Using r2SCAN+D3(BJ) in the unnamed code, we look for the pressure at which H11C16N3 (P-1) has a lattice parameter a of 8.434 Å, give or take 0.020 Å. Calculations are available only at the following settings: 0, 1, 2 and 3 GPa.

The search begins with a run at 1 GPa, which gives 8.265 Å.

The next run uses 0 GPa. It was chosen because the value so far is too low and because pressure usually shortens the lattice parameters. The result is 8.431 Å. Since this is close enough to 8.434 Å, within the tolerance, no further runs are needed. The search took two runs in total.